### Which biaxial strain in the (001) plane gives BaTiO3 (P4mm) the band gap we want?

In this exercise, we look for the biaxial strain in the (001) plane at which BaTiO3 (P4mm) has a band gap of 2.144 eV, to within 0.005 eV. The calculations use r2SCAN in VASP. In this exercise, calculations are limited to -1, 0, +1 and +2 %.

We start at -1 % and get 2.211 eV. With +1 %, the next run gives 2.143 eV. This is the only direction left, because the first run used the last setting at one end of the range and its value was too high. This lies within the tolerance of the target, so no further runs are needed.